Target: a maximum zone-centre phonon frequency without LO shift of 723 cm⁻¹, within 4 cm⁻¹. The candidates are 9 crystals of space group P3m1 that contain nitrogen. We run PET-MAD-S 1.6+D3(BJ) calculations in UPET, one crystal after another.

The volume per atom of every candidate is already known from earlier calculations. Here they are.

| candidate | volume per atom (Å³) |
|---|---|
| Al2GaP2N | 16.68 |
| AlGaInN3 | 12.27 |
| AlBPN | 11.35 |
| HfPbN2 | 19.17 |
| TiPbN2 | 16.69 |
| Al2PN | 14.72 |
| GaAlN2 | 10.80 |
| ZrPbN2 | 19.51 |
| MgGeN2 | 11.80 |

For crystals of space group P3m1 that contain nitrogen, earlier results link volume per atom and maximum zone-centre phonon frequency without LO shift. As the volume per atom rises, the maximum zone-centre phonon frequency without LO shift usually falls. The choice follows that link.

The search begins with MgGeN2, which gives 859 cm⁻¹. The result is above the target. The next candidate should have a larger volume per atom. We take HfPbN2, whose volume per atom is 19.17 Å³, and get 721 cm⁻¹. This is the crystal the search was after. It took two runs to find it.